At which pressure does the maximum zone-centre phonon frequency without LO shift of Al2InSb3 (P3m1) come to 319 cm⁻¹, within 2 cm⁻¹? Calculations with MACE-MPA-0+D3(BJ) in MACE answer this. Calculations can be run only at the following settings: 0, 1.5, 3 and 4.5 GPa.

We start at 0 GPa, which gives 303 cm⁻¹. The starting setting sat at the edge of what is available, and the value it produced is too low. That leaves only settings on one side. Running 1.5 GPa next gives 315 cm⁻¹. The result moved toward the target but did not reach it. Continuing in the same direction, the run at 3 GPa gives 325 cm⁻¹. Since 1.5 GPa and 3 GPa are adjacent settings and their results enclose 319 cm⁻¹ without meeting the tolerance, no setting satisfies the search. The nearest result, 315 cm⁻¹, belongs to 1.5 GPa. Linear interpolation between the two results suggests about 2.1 GPa for 319 cm⁻¹.